This entry seeks the share of S replaced by Se at which TaSnS4 (single layer) has a mean nearest-neighbour distance of 2.516 Å. A deviation of 0.006 Å is accepted. The runs use PET-MAD-S 1.6 in UPET. The permitted settings are 0, 25, 62.5, 87.5 and 100 %. Runs at other settings are not possible.

A first calculation at 87.5 % yields 2.585 Å. The result is too high. A second point is needed to find the direction. At 62.5 % the value is 2.558 Å. By a linear estimate, the target lies near 24 %. The next run uses 25 %, which is nearest. It gives 2.514 Å. The result matches the target of 2.516 Å within the tolerance. The search stops after three runs.